**Searching crystals of space group Pnma that contain oxygen for a wanted minimum direct gap**

Among 8 crystals of space group Pnma that contain oxygen, which one has a minimum direct gap close to 4.94 eV? We accept anything within 0.06 eV. Each run is an LDA calculation in VASP. The geometries were fixed in advance. They had been relaxed with PBE.

The mean atomic mass is available for all candidates. Here are the values:

```
candidate  mean atomic mass (u)
Ga2SiO5                   30.94
NaCdAsO4                  39.19
Al2SiO5                   20.26
SnSO5                     32.97
TiSO5                     22.85
La2O3                     65.16
In2SiO5                   42.21
NaCaAsO4                  28.86
```

For crystals of space group Pnma that contain oxygen, a higher mean atomic mass mostly goes with a smaller minimum direct gap. That is what earlier results show. So it guides which candidate we pick.

1. Take La2O3 first. It gives 2.67 eV.
2. Below target. We go to In2SiO5, with its lower mean atomic mass of 42.21 u, and get 2.04 eV.
3. That is a step back. In2SiO5 moved away from the target, against the trend. So the mean atomic mass alone does not decide it. We fell short. So we pick TiSO5, which has a lower mean atomic mass of 22.85 u. The result is 2.10 eV.
4. We fell short. So we pick Al2SiO5, which has a lower mean atomic mass of 20.26 u. The result is 4.96 eV.

That is close enough to the target. This crystal is the one, and it took four runs to find.